# Biaxial strain in the (0001) plane as a handle on the volume per atom of Si3Ge3N8 (P-6)

We look for the biaxial strain in the (0001) plane that gives Si3Ge3N8 (P-6) a volume per atom of 11.49 Å³, within 0.03 Å³, using PET-OMat-S+D3(BJ) calculations in UPET. You may choose from -1.5, -0.75, 0, +0.75 and +1.5 %, and no other settings are possible.

At 0 %, the first run gives 11.41 Å³.
So far the result is too low, and it is known that stretching a crystal usually gives it more volume. The search therefore continues with +0.75 % and obtains 11.55 Å³.
Since 11.49 Å³ lies between the results for the adjacent settings 0 % and +0.75 %, and neither is within the tolerance, no available setting fits. The best we can report is +0.75 %, giving 11.55 Å³. Linear interpolation between the two suggests about +0.43 %.